Which of 13 crystals of space group P3m1 has a Debye temperature of 203.01 K, within 10.00 K? Runs with MACE-MPA-0 in MACE test one candidate at a time. The mean nearest-neighbour distance of every candidate is known from earlier calculations:

```
candidate     mean nearest-neighbour distance (Å)
CoNiRuSi6                                   2.339
Ta3Nb3V2N8                                  2.183
MnCoPd                                      2.509
TaVCN                                       2.135
MgCu5O6                                     1.959
ZnHg2S3                                     2.472
ZrHf2WN4                                    2.238
Si2Ge2SnC                                   2.203
HfCo2Cu                                     2.521
BaSr2Ti2SnO9                                2.143
GaIn2Sb3                                    2.776
Ga3AsPN                                     2.206
Al4Ga2As5P                                  2.458
```

Among crystals of space group P3m1, a larger mean nearest-neighbour distance mostly goes with a lower Debye temperature, according to earlier results. We use this to choose the next candidate.

The first candidate, TaVCN, gives 478.76 K.

This is too high. The next choice is MnCoPd, whose mean nearest-neighbour distance is larger, at 2.509 Å. It gives 328.92 K.

The result is too high. Next is a crystal with a larger mean nearest-neighbour distance: GaIn2Sb3, with 2.776 Å. It gives 194.90 K.

The result is within the tolerance. This crystal is the answer. The search took three runs.